This section looks at the transverse strain of La2CrFeO6 (R-3). We look for the strain along [1-100] under uniaxial stress where it equals 1.2 %, within 0.1 %. All runs use MACE-MPA-0+D3(BJ) in MACE 0.3.16. Only the following settings are possible for the runs: -3, -1.5, +1.5 and +3 %.

The first result, at +3 %, is −0.8 %. The value so far is too low. We know that a crystal that is stretched in one direction usually shrinks across it. So the next run used +1.5 %. It gave −0.3 %. The last two runs give a linear estimate of about −3.0 %. The nearest available setting is −3 %. It gives 1.3 %. That is close enough to the target of 1.2 %. The search stops here.